We search for the thickness of a film with (010) faces that brings the mean nearest-neighbour distance of Mg2CdHgTe4 (Cm) to 2.798 Å within 0.002 Å, using PET-OMat-S in UPET. We can run calculations only at 4.7, 7, 9.3 and 11.7 Å.

A first calculation at 7 Å returns 2.788 Å. Too low. Since one point does not fix the direction, a second run at 9.3 Å follows and yields 2.789 Å. That moves toward the target but falls short, so we continue to 11.7 Å and get 2.798 Å. That meets the target of 2.798 Å within the tolerance, and the search stops.

The following table collects all runs from this study in the order they were carried out.

```
thickness (Å)	mean nearest-neighbour distance (Å)
7	2.788
9.3	2.789
11.7	2.798
```